The question is which pressure gives Cd6TeSe2S3 (P4/mmm) a mean nearest-neighbour distance of 2.708 Å, with a tolerance of 0.004 Å. Runs with PBE in VASP settle it. The calculations cover only the settings 0, 2, 4, 6 and 8 GPa.

The search opens with a run at 0 GPa. It yields 2.789 Å. So far the value is too high. Given that pressure usually brings the atoms closer together, the search turns to 2 GPa, where the calculation yields 2.767 Å. Drawing a straight line through the last two results, we expect the target at about 7.4 GPa. The nearest setting we can use is 8 GPa, which yields 2.709 Å. The value falls within the tolerance, which concludes the search.